## Tuning the strain normal to the plane of NiPdO2 (R-3m) through the biaxial strain in the (0001) plane

The strain normal to the plane of NiPdO2 (R-3m) is to be brought to 0.42 %, within 0.05 %, by choosing the biaxial strain in the (0001) plane. Calculations use r2SCAN in the unnamed plane-wave code. Only the settings -1, -0.5, +0.5 and +1 % are available for calculation.

The search starts at +0.5 %, which gives -0.27 %. The last result was too low. The relevant physical fact is that a crystal that is stretched in a plane usually gets thinner across it. Accordingly, -0.5 % was chosen next. This run gave 0.27 %. From a straight line through the last two results, the target lies at about -0.78 %. The next run is at -1 % and gives 0.54 %. The results for -1 % and -0.5 % lie on either side of the target of 0.42 %. These two settings are neighbours in the available set. Both results miss the tolerance. The nearer one belongs to -1 % and equals 0.54 %. The target would be reached at about -0.78 % on a straight line between them.